Finding the biaxial strain in the (001) plane that sets the volume per atom of ZrHfTiRuN4 (P2/m)

For ZrHfTiRuN4 (P2/m), the biaxial strain in the (001) plane is changed until the volume per atom is 10.55 Å³, within 0.03 Å³. All runs are done with PET-OMAD-S in UPET. Only the values 0, +1.5, +3 and +4.5 % can be sampled in the calculations.

The starting point is 0 %. It gives 10.45 Å³.

The last value was too low. It is known that stretching a crystal usually gives it more volume. This points to +1.5 % as the next setting. The run gave 10.61 Å³.

We found no setting that fits. 0 % and +1.5 % are neighbouring settings, and their results bracket the target of 10.55 Å³. Both fall outside the tolerance. +1.5 % gives the closest value, 10.61 Å³. A straight line between the two results meets the target at about +0.9 %.